We seek the biaxial strain in the (111) plane at which Ca3In (Fm-3m) has a Fermi velocity of 4.058 ×10⁵ m/s, within 0.008 ×10⁵ m/s. The calculations use PBEsol in VASP. We can run the calculation at -0.75, 0, +0.75 and +1.5 %, and at no other setting.

We start at 0 %. The result is 4.104 ×10⁵ m/s.

The result exceeds the target. We need a second point to see the trend. At +0.75 %, the value is 4.154 ×10⁵ m/s.

From the last two runs, a straight line gives about -0.69 %. We take -0.75 %, the nearest setting. It returns 4.056 ×10⁵ m/s.

This is within the tolerance. The search ends.